The aim here is to find the strain along [001] under uniaxial stress at which ScNbO4 (P2/c) has a volume per atom of 11.46 Å³, within 0.01 Å³. The volume per atom was calculated with PBEsol in SIESTA. Runs could be performed only at -2, -1, 0, +1 and +2 %.

A first run at 0 % gives 11.55 Å³.
Our value is too high. We know that stretching a crystal usually gives it more volume, so the next setting to try is -2 %, and it yields 11.46 Å³.
This is within the tolerance, so the search is complete.